### Which value of the pressure brings KZnF3 (cubic perovskite) to the wanted volume per atom

I wanted to find the pressure at which KZnF3 (cubic perovskite) has a volume per atom of 13.68 Å³ (tolerance 0.03 Å³), so I ran the unnamed code with PBEsol at several settings. I can't choose the setting freely. The runs can be done at -2, -1, 0 and 1.5 GPa and at no other values.

Starting at 0 GPa, I got a value of 13.31 Å³. The value so far was too low. Since pressure lowers the volume per atom, I knew which side to go to, and the next run at -2 GPa gave 13.67 Å³. This meets the target of 13.68 Å³ within the tolerance, and I ended the search after two runs.